Using PET-MAD-S 1.6 in UPET 0.3.1, the pressure was adjusted from run to run to bring the density of InP (wurtzite) to 4.78 g/cm³, within 0.01 g/cm³. The available settings are limited to 0, 0.5, 1 and 1.5 GPa.

Run 1 is at 0.5 GPa and gives 4.74 g/cm³. It is known that pressure raises the density. As the value at this point was too low, 1.5 GPa was chosen next and returned 4.81 g/cm³.

On a straight-line estimate the target falls at about 1.07 GPa, so the next run is at the nearest setting, 1 GPa. It gives 4.78 g/cm³. The result falls within the tolerance, which completes the search.